The question here is at which strain along [010] under uniaxial stress the volume per atom of SrZrO3 (Pnma) reaches 13.662 Å³, within 0.010 Å³. It is answered with PBEsol calculations in VASP 6.6.1. For this question the available runs cover -1.5, -0.75, 0, +0.75 and +1.5 % only.

The first run, at 0 %, gives 13.714 Å³.

So far the result is too high. It is known that stretching a crystal usually gives it more volume, so −1.5 % is the natural next step, and it gives 13.608 Å³.

By a linear estimate from the last two runs, the target should lie near −0.74 %. Using the closest available setting, −0.75 %, gives 13.662 Å³.

With this the result falls inside the tolerance, so no further runs are needed.

The following table gathers all of these runs in the order in which they were carried out.

| strain (%) | volume per atom (Å³) |
|---|---|
| 0 | 13.714 |
| −1.5 | 13.608 |
| −0.75 | 13.662 |